Which strain along [001] under uniaxial stress brings TiAl (P4/mmm) to the wanted transverse strain?

We calculate the transverse strain of TiAl (P4/mmm) with PBEsol in the unnamed code at several values of the strain along [001] under uniaxial stress, and stop when it reaches 0.32 % within 0.03 %. At present the workflow accepts just the settings -1, -0.5, +0.5 and +1 %.

At +1 %, the first calculation yields -0.33 %. The current value is too low, and a crystal that is stretched in one direction usually shrinks across it. The next run therefore uses +0.5 % and returns -0.16 %.

Drawing a straight line through the last two results, we expect the target at about -0.91 %. The closest setting we can use is -1 %, which gives 0.34 %. That meets the tolerance, and the search for 0.32 % ends here.